The task is to find the pressure that brings the density of states at the Fermi level of MnFe2Co2NiPdPt (R3m) to 1.269 states/eV per atom. A deviation of up to 0.004 states/eV per atom is accepted. We use PBE in the unnamed plane-wave code. We can compute results at 0, 3, 6 and 12 GPa, and at no other setting.

First, a run at 0 GPa. It gives 1.185 states/eV per atom.

The search started from an extreme setting. That run gave a value that was too low. All remaining settings therefore lie on one side. The next choice was 6 GPa, which gave 1.206 states/eV per atom.

The value moved the right way but has not reached the target. We continue to 12 GPa. It yields 1.267 states/eV per atom.

The value falls within the tolerance. The search took three runs in all.